Finding the strain along [100] under uniaxial stress that gives Ta10Si3Ge3 (Fmm2) a target volume per atom

For Ta10Si3Ge3 (Fmm2), find the strain along [100] under uniaxial stress that gives a volume per atom of 16.195 Å³, within 0.010 Å³. Method r2SCAN, program VASP 6.6.1. The settings are limited to -1, 0, +1 and +2 %.

The first setting, -1 %, gives 16.126 Å³. The result so far is too low, and stretching a crystal usually gives it more volume. 0 % is therefore next and gives 16.195 Å³. This is within tolerance, and the search ends after two runs.